# Tuning the work function of TaP2 (C2/m) by thickness of a film with (100) faces

At what thickness of a film with (100) faces would the work function of TaP2 (C2/m) reach 3.81 eV, within 0.01 eV? Calculations with PBE in GPAW were used to find out. The structures used here had first been relaxed with PBEsol. Only a fixed set of settings was available for the simulations: 3.9, 7.7, 11.6 and 15.4 Å.

At 15.4 Å, the starting point, the result was 3.79 eV.
The first run had used the setting at one end of the range, and its value came out too low. That left only settings on one side, so the next run used 11.6 Å, which gave 3.81 eV.
This matched 3.81 eV closely enough, and the search was complete.